### Search over pressure for a chosen lattice parameter a of CdTe (wurtzite)

Search over pressure for CdTe (wurtzite): the lattice parameter a should come to 4.4846 Å within 0.0090 Å. Calculations: r2SCAN, VASP. Calculations can be done at 0, 1.5, 3, 4.5 and 6 GPa only.

First run at 0 GPa: 4.6318 Å. The last result is too high, and pressure usually shortens the lattice parameters. The next run therefore uses 1.5 GPa and gives 4.5778 Å. From a linear estimate, the target lies at about 4.1 GPa. Running the nearest setting, 4.5 GPa: 4.4883 Å. That is near enough to 4.4846 Å, so the search ends after three runs.